### Finding the pressure that gives In2Ag9Au (Cmmm) its target mean nearest-neighbour distance

This memo tracks a search: for In2Ag9Au (Cmmm), what pressure brings the mean nearest-neighbour distance to 2.823 Å within 0.004 Å? Each run uses r2SCAN in VASP. We can run the calculations at 0, 3, 6 and 12 GPa and at no other settings.

First up is 0 GPa, giving 2.905 Å. So far the result is too high. We know that pressure usually brings the atoms closer together, so that points to 3 GPa as the next setting. It gives 2.881 Å. A straight line through the last two runs reaches the target at about 10.2 GPa. The nearest available setting is 12 GPa, which gives 2.825 Å. Close enough to the target of 2.823 Å, so we are done after three runs.